### On the share of Sn replaced by Ge needed for a given density in Si5Sn3 (Cm)

The question here is the share of Sn replaced by Ge at which Si5Sn3 (Cm) attains a density of 3.95 g/cm³, within 0.03 g/cm³, and it is answered by calculations with PBEsol in GPAW. Runs could be performed at 0, 33.3, 66.7, 83.3 and 100 % and at no other settings.

At 100 %, the first run yields 3.53 g/cm³.
With the first run placed at the extreme end of the range and its result too low, the search could only move in one direction. 83.3 % was therefore tried next, giving 3.65 g/cm³.
The last two runs, joined by a straight line, point to about 42 %. The closest available setting, 33.3 %, gives 3.96 g/cm³.
Since this is within the tolerance of the target value, the search was complete after three runs.